We look for the biaxial strain in its plane at which the film height of ZnCl2 (single layer) reaches 2.69 Å, within 0.01 Å, and answer this with r2SCAN+D3(BJ) calculations in GPAW. At present the workflow accepts just the settings -2, -1, 0, +1 and +2 %.

We begin with a run at 0 %, which gives 2.74 Å. Too high so far. To learn which way to go, we add a run at +2 %, which gives 2.69 Å. This is within the tolerance, so the search ends.